Tuning the mean nearest-neighbour distance of Ga2In2AsP3 (Pm) by biaxial strain in the (001) plane

This entry tracks a search for the biaxial strain in the (001) plane that brings the mean nearest-neighbour distance of Ga2In2AsP3 (Pm) to 2.4479 Å, within 0.0010 Å, using r2SCAN calculations in VASP 6.6.1. Calculations are available only at the following settings: -0.75, 0, +0.75 and +1.5 %.

Starting from -0.75 %, the first result is 2.4280 Å.
The value so far is too low. Since stretching a crystal usually moves its atoms apart, the next setting to try is +0.75 %, which gives 2.4407 Å.
A straight line through the last two runs reaches the target at about +1.60 %. The nearest available setting is +1.5 %, which gives 2.4472 Å.
This is within the tolerance of the target, so the search stops here after three runs.